The question here is which of 12 crystals of space group P4/mmm has a Fermi velocity of 5.126 ×10⁵ m/s to within 0.200 ×10⁵ m/s. We calculate the Fermi velocity candidate by candidate with PBEsol, using GPAW 26.7.0. For reference, the table below lists the volume per atom of each candidate, taken from earlier calculations.

```
candidate  volume per atom (Å³)
TaNbRu2                   15.56
Ta2RuW                    16.03
TaRh                      15.46
ZnSiSb2                   20.74
GaAuTeSe                  22.14
ScVCu2                    14.62
Ga3Co                     14.61
TiCu2Au                   14.15
HfCo2Si                   12.59
TaWGe2                    17.11
ZnHgSeS                   19.58
Li2TiAu                   15.41
```

For crystals of space group P4/mmm, earlier results indicate that the Fermi velocity is mostly higher where the volume per atom is larger. We rely on this when choosing candidates.

The first candidate is HfCo2Si, with a Fermi velocity of 2.918 ×10⁵ m/s.

To bring the result up, we pick a crystal with a larger volume per atom, namely Li2TiAu (15.41 Å³), and obtain 2.976 ×10⁵ m/s.

Since the value is too low, the next candidate should have a larger volume per atom. We chose ZnHgSeS, with 19.58 Å³, and found 6.633 ×10⁵ m/s.

A linear estimate from the two latest results points to a volume per atom around 17.86 Å³, and TaWGe2 (17.11 Å³) is the nearest candidate still left. It gives 4.908 ×10⁵ m/s.

In short, the search comes up empty. Judging by the results so far and the rule we followed, the wanted crystal should have a volume per atom between 17.11 Å³ and 19.58 Å³, but the candidates not yet computed all lie outside this range. The closest value we obtained was 4.908 ×10⁵ m/s, for TaWGe2.